The aim of this series is to determine at which strain along [100] under uniaxial stress the volume per atom of GaIn3Te3Se (Immm) reaches 27.215 Å³, within 0.020 Å³. Calculations with PET-OMAD-S in UPET 0.3.1 are used to answer this. The runs are restricted to 0, +0.8, +1.6 and +2.4 %, and no other settings are available.

The initial run was made at 0 % and produced 26.909 Å³.

Because stretching a crystal usually gives it more volume, a value that is too low indicates which side of the range to pursue. The run at +1.6 % was chosen on that basis and yields 27.104 Å³.

A linear estimate from the last two results places the target at about +2.51 %. The run was made at +2.4 %, the closest setting available, and yielded 27.211 Å³.

This lies within the tolerance of the target, and the search is concluded after three runs.

All of the runs discussed in this section are collected below in chronological order.

| strain (%) | volume per atom (Å³) |
|---|---|
| 0 | 26.909 |
| 1.6 | 27.104 |
| 2.4 | 27.211 |